At which biaxial strain in the (001) plane does the minimum optical phonon frequency of C (diamond) come to 1324.43 cm⁻¹, within 3.00 cm⁻¹? This is answered with calculations in GPAW, using PBEsol. Calculations are available only at -1.6, -0.8, +0.8 and +1.6 %.

The first run is at +0.8 %. It gives 1290.43 cm⁻¹. The first value lies below the target. One run cannot tell which way to move. A second run at -0.8 % gives 1324.63 cm⁻¹. This is within the tolerance of the target. The search stops here. Between the runs, the value would be exactly 1324.43 cm⁻¹ at about -0.791 %, by interpolation.